# Screening crystals that contain calcium by volume per atom

Among 9 crystals that contain calcium, we look for a volume per atom of 22.3 Å³ with a tolerance of 0.7 Å³. The volume per atom of each candidate is calculated with PBE in VASP, one at a time.

Below, the candidates are listed together with their mean atomic mass, which is known beforehand.

```
candidate,structure,mean atomic mass (u)
CaB3Sb3,Pm-3m,62.54
Ca3TlRh,P6_3/m,85.50
SrCaLi2P2,P4/mmm,33.92
CaLuH5,P4/mmm,31.44
SrCaSO,P4/mmm,43.94
CaB6,Pm-3m,14.99
Ca3As,P6/mmm,48.79
CaO,WC type,28.04
Ca2C,P6_3/mmc,30.72
```

The choice is guided by earlier results for crystals that contain calcium. In these, the crystals with a higher mean atomic mass mostly also have a larger volume per atom.

Candidate 1 is CaB6, with a calculated volume per atom of 10.2 Å³.

The value is short of the target, so a crystal with a higher mean atomic mass comes next. For Ca3As, with 48.79 u, the result is 29.9 Å³.

Linear estimate: a mean atomic mass of about 35.75 u. Nearest candidate left: SrCaLi2P2, with 33.92 u. Result: 21.9 Å³.

No further crystals need to be checked, because this result is within the tolerance. This crystal is the one that was looked for.